The task in this entry is to find, among 12 crystals that contain oxygen, one whose minimum direct gap is 2.9 eV within 0.1 eV. Each candidate is calculated separately with MS2 in GPAW 26.7.0. Earlier calculations give the following values of mean nearest-neighbour distance for the candidates.

<table>
<tr><th>candidate</th><th>structure</th><th>mean nearest-neighbour distance (Å)</th></tr>
<tr><td>PbTiO3</td><td>cubic perovskite</td><td>2.130</td></tr>
<tr><td>SrTiO3</td><td>cubic perovskite</td><td>2.120</td></tr>
<tr><td>LiRhO2</td><td>R-3m</td><td>2.099</td></tr>
<tr><td>BAsO4</td><td>I-4</td><td>1.511</td></tr>
<tr><td>ZnO</td><td>rock salt</td><td>2.136</td></tr>
<tr><td>BaTiO3</td><td>Amm2</td><td>2.092</td></tr>
<tr><td>CaTiSO2</td><td>P4/mmm</td><td>2.204</td></tr>
<tr><td>CaO</td><td>rock salt</td><td>2.404</td></tr>
<tr><td>Li2O</td><td>antifluorite</td><td>2.000</td></tr>
<tr><td>SiO2</td><td>P4_12_12</td><td>1.626</td></tr>
<tr><td>LiGaO2</td><td>R-3m</td><td>2.049</td></tr>
<tr><td>TiO2</td><td>P4_2/nmc</td><td>1.900</td></tr>
</table>

Among crystals that contain oxygen, a larger mean nearest-neighbour distance has mostly gone with a smaller minimum direct gap in earlier results. I let this guide which candidate to try.

The first candidate is BAsO4, and its minimum direct gap comes out as 5.4 eV.

Too high. I therefore pick TiO2, whose mean nearest-neighbour distance is larger at 1.900 Å, and obtain 2.9 eV.

So this is the crystal the search was meant to find.